Among 11 crystals that contain selenium, one with a density of 4.662 g/cm³, within 0.200 g/cm³, is sought. Each candidate gets its own PBEsol calculation in VASP.

The table gives the mean atomic mass of each candidate, known in advance.

\begin{tabular}{lr}
\hline
candidate & mean atomic mass (u) \\
\hline
CdCu2SnSe4 (Aem2) & 84.3 \\
Nb3NiSe6 (P6\_322) & 81.1 \\
GaSe (I4/mmm) & 74.3 \\
LiAlSe2 (Pna2\_1) & 48.0 \\
KHf2InSe6 (Amm2) & 98.5 \\
InSe (Pnnm) & 96.9 \\
MgGeSeC (R3m) & 47.0 \\
CdAg2SnSe2S2 (Ama2) & 83.6 \\
HgPb2SeS2 (P3m1) & 126.3 \\
MgSeO (R3m) & 39.8 \\
Ta4Se3SN4 (I4mm) & 87.4 \\
\hline
\end{tabular}

For crystals that contain selenium, earlier calculations found a higher density mostly where the mean atomic mass is higher. The next candidate is picked on that basis.

The search begins with Nb3NiSe6, whose density is 7.182 g/cm³. Since the value is too high, LiAlSe2 is tried next for its lower mean atomic mass of 48.0 u. It gives 3.461 g/cm³. To raise the result, the next crystal has a higher mean atomic mass: GaSe, at 74.3 u. Its calculation gives 6.198 g/cm³. LiAlSe2 gave the closest result, 3.461 g/cm³. By the rule guiding the search and the results so far, the wanted crystal needs its mean atomic mass between 48.0 u and 74.3 u. No untried candidate is in that window, so the search stops after three runs.